For ZrPtSe4 (P-3m1), which strain along [11-20] under uniaxial stress brings the volume per atom to 21.918 Å³, give or take 0.020 Å³? We find out by running PBE+D3(BJ) in VASP 6.6.1. Only the settings -3, -2, -1 and 0 % can actually be computed here.

Our first calculation is at 0 %, and it gives 22.245 Å³. The current value is too high. From physics, stretching a crystal usually gives it more volume, so the search moves on to -1 %. The result is 22.139 Å³. From a linear estimate, the target should lie near -3.1 %. The closest setting available is -3 %, giving 21.914 Å³. That meets the target, so we stop after three runs.